Crystals that contain aluminium: a search by product of resistivity and mean free path

I look among 15 crystals that contain aluminium for one with a product of resistivity and mean free path of 8.8 ×10⁻¹⁶ Ω m², within 0.5 ×10⁻¹⁶ Ω m². Each candidate is calculated separately with PBE in Quantum ESPRESSO. Before starting, I list the Fermi velocity of the candidates, which earlier calculations have already provided.

```
candidate   structure  mean Fermi velocity (×10⁵ m/s)
MnAl           P4/mmm                           4.638
Ti2AlCu          P3m1                           2.578
Zr3Al      Cu3Au type                           3.219
Al2Co          I4/mmm                           3.150
Al3Cu            R-3m                          10.166
TiAl           P4/mmm                           3.658
AlMoN2           P3m1                           2.293
ZrAl2          P6/mmm                           6.214
Al2AsP           R-3m                           7.143
AlP2           P6/mmm                          11.296
TiAl         I4_1/amd                           3.049
Al3Ag            Cmmm                          11.630
HfAl3          I4/mmm                           6.497
LiAl2Ir       Heusler                           7.659
Al2NiRu       Heusler                           4.388
```

Among crystals that contain aluminium, earlier results show that a higher Fermi velocity mostly comes with a smaller product of resistivity and mean free path. So I use the Fermi velocity to decide which candidate to try.

1. Starting with Al2AsP, I find 14.1 ×10⁻¹⁶ Ω m².
2. The result is above the target. I therefore choose Al3Cu, with a higher Fermi velocity of 10.166 ×10⁵ m/s, and get 6.7 ×10⁻¹⁶ Ω m².
3. The result is below the target. I therefore choose LiAl2Ir, with a lower Fermi velocity of 7.659 ×10⁵ m/s, and get 8.5 ×10⁻¹⁶ Ω m².

With this result I have found the crystal I was looking for.